Target: a volume per atom of 13.365 Å³ for La3Ni2B2N3 (I4/mmm), within 0.040 Å³. I vary the biaxial strain in the (001) plane and calculate with PBEsol, using VASP. Only -2.4, -1.2, 0, +1.2 and +2.4 % can be computed, so I stay with those.

First run, at 0 %: 13.689 Å³. I need to correct a value that is too high. Given that stretching a crystal usually gives it more volume, the setting to try is -1.2 %. It yields 13.511 Å³. From a straight line through the last two runs: about -2.2 %. Next run at -2.4 %, the closest I can use. Result: 13.376 Å³. This is close enough to 13.365 Å³. The search ends after three runs.